The task was to find which of 11 crystals that contain indium had a band gap of 0.67 eV, within 0.08 eV. The band gap was calculated with PBEsol in the unnamed plane-wave code for one candidate at a time. The following table gives the shortest interatomic distance of the candidates, which had been calculated earlier.

```
candidate     structure  shortest distance (Å)
InHO2              Pnnm                   1.22
AgInTe2    chalcopyrite                   2.75
MgInGaO4            R3m                   1.93
TlInTe2          I4/mcm                   2.83
InSb        zinc blende                   2.82
InPd          CsCl type                   2.81
InSb           wurtzite                   2.82
Zn3In2O6            R3m                   1.93
InN            wurtzite                   2.16
In2O3             P-3m1                   2.08
InSb               Cmcm                   2.96
```

The choice was guided by earlier results for crystals that contain indium, in which a larger shortest interatomic distance was mostly found together with a smaller band gap.

The first calculation was for MgInGaO4, and the result was 2.07 eV.

Because the result was too high, the search turned to a larger shortest interatomic distance. TlInTe2, with a shortest interatomic distance of 2.83 Å, gave 0.27 eV.

From a straight line through the last two results, the target corresponded to a shortest interatomic distance of about 2.63 Å. Among the candidates left, AgInTe2 was nearest at 2.75 Å. Its result was 0.08 eV.

Against the rule of thumb, AgInTe2 took the result further from the target. The shortest interatomic distance was clearly not the only thing that counted, and the search went on. Because the result was too low, the search turned to a smaller shortest interatomic distance. InN, with a shortest interatomic distance of 2.16 Å, gave 0.00 eV.

Contrary to the rule of thumb, the result for InN was further from the target. So the shortest interatomic distance was not all that counted, and I carried on with the search. Since the result was below the target, I moved to a smaller shortest interatomic distance and took In2O3 (2.08 Å). This gave 0.70 eV.

Since this was close enough to 0.67 eV, this crystal was the one looked for and the search ended after five runs.